# Determination of the pressure that yields a target c-axis phonon-limited hole mobility at 300 K in BP (wurtzite)

For BP (wurtzite), the pressure is sought at which the c-axis phonon-limited hole mobility at 300 K comes to 1590.6 cm²/(V s), with a tolerance of 3.0 cm²/(V s). The runs are PBEsol calculations performed in Quantum ESPRESSO. The mobility also draws on other calculations: HSE06 bands from VASP, and GGA electron–phonon couplings from Quantum ESPRESSO. Runs can be performed at 0, 2, 4 and 8 GPa and at no other settings.

The search begins at 0 GPa, where the value is 1655.3 cm²/(V s).

The search began at an extreme of the available settings. The value obtained there was too high, which leaves only settings on one side. Of these, 4 GPa is taken next and gives 1641.6 cm²/(V s).

The last step was in the correct direction but too small. A further step to 8 GPa yields 1590.7 cm²/(V s).

This value meets the target of 1590.6 cm²/(V s) within the tolerance, and no further run is needed.